Adjusting the strain along [11-20] under uniaxial stress to obtain a chosen band gap for LiNbO2 (P6_3/mmc)

The aim of this part is to find the strain along [11-20] under uniaxial stress at which the band gap of LiNbO2 (P6_3/mmc) reaches 2.407 eV, to within 0.010 eV, using HSE06 calculations in the unnamed code. The crystal structures used here had already been relaxed with r2SCAN before these calculations were carried out. Only the settings -3, -2, -1 and 0 % were available for the runs.

Starting at -1 %, the calculation returns 2.337 eV. Since the value is too low and a single run cannot tell which direction to move in, a second run at -2 % was needed, and it gives 2.271 eV. A straight line through the last two runs reaches the target at about +0.1 %, so the next run was made at the nearest available setting, 0 %, which gives 2.408 eV. As this falls within the allowed deviation from 2.407 eV, the search stopped here, having taken three runs in total.

For reference, every run from this search is collected in the following table, in the order they were made.

| strain (%) | band gap (eV) |
|---|---|
| -1 | 2.337 |
| -2 | 2.271 |
| 0 | 2.408 |